HfTi7Si8 (Pm): biaxial strain in the (001) plane needed for a given mean nearest-neighbour distance

Target: a mean nearest-neighbour distance of 2.4725 Å (within 0.0030 Å) for HfTi7Si8 (Pm). The biaxial strain in the (001) plane is varied and each setting is calculated with PET-OMat-S in UPET 0.3.1. Calculations are available only at -4.5, -3, -1.5 and 0 %.

The search begins at 0 % with a result of 2.4965 Å. The current result is too high, and stretching a crystal usually moves its atoms apart. The search therefore moves to −1.5 %. This gives 2.4729 Å. The result meets the target of 2.4725 Å within the tolerance. The search is complete.